### Selection of a crystal from crystals of space group P3m1 that contain tin by its maximum zone-centre phonon frequency without LO shift

The question is which of 8 crystals of space group P3m1 that contain tin has a maximum zone-centre phonon frequency without LO shift of 458.25 cm⁻¹, within 10.00 cm⁻¹. The maximum zone-centre phonon frequency without LO shift is calculated with LDA in VASP, one candidate at a time.

Earlier calculations give the volume per atom for every candidate. The table lists them.

```
candidate  volume per atom (Å³)
SnSeS                    23.175
SiSnC2                   12.859
SiSn                     26.230
SiSn2                    29.150
ZnSnN2                   13.164
SiGe2Sn                  24.203
GeSn2C                   21.434
Si3Sn                    22.894
```

Among crystals of space group P3m1 that contain tin, a larger volume per atom mostly goes with a lower maximum zone-centre phonon frequency without LO shift. Earlier results show this. The search uses it as a guide. The search starts with GeSn2C. The calculated maximum zone-centre phonon frequency without LO shift is 534.07 cm⁻¹. The last result is too high. A crystal with a larger volume per atom is next. This is SiGe2Sn, with a volume per atom of 24.203 Å³. It gives 355.53 cm⁻¹. By a straight line through the last two points, the target needs a volume per atom of about 22.610 Å³. Of the remaining crystals, Si3Sn is closest with 22.894 Å³. It yields 461.46 cm⁻¹. This is the crystal looked for. The search concludes.